Among 9 crystals that contain gallium, the one with a minimum optical phonon frequency of 24 cm⁻¹, within 2 cm⁻¹, is sought. The minimum optical phonon frequency is calculated with PBEsol in GPAW for one candidate at a time.

Values of bulk modulus from earlier calculations are given for each candidate in the following table.

```
candidate              bulk modulus (GPa)
AlGa2Sb3 (I-4m2)                     53.5
AlGaAu (P4mm)                       100.8
SrGa2 (P6/mmm)                       45.8
Cs2GaInSe4 (I-42m)                   22.2
AlGaCu (half-Heusler)               100.3
LiGaAg2 (Heusler)                    84.9
CaLi3GaTe4 (P-43m)                   33.1
GaTlTe2 (I4/mcm)                     28.4
GaAs (wurtzite)                      70.7
```

Candidates are selected using a trend found in earlier results for crystals that contain gallium: those with a higher bulk modulus mostly have a higher minimum optical phonon frequency.

The search starts with AlGa2Sb3, which gives 52 cm⁻¹. The last result exceeds the target. A candidate with a lower bulk modulus is therefore calculated: GaTlTe2 (28.4 GPa), which yields 23 cm⁻¹. This is within the tolerance around the target of 24 cm⁻¹, so this crystal is the one sought. The search is ended after two runs.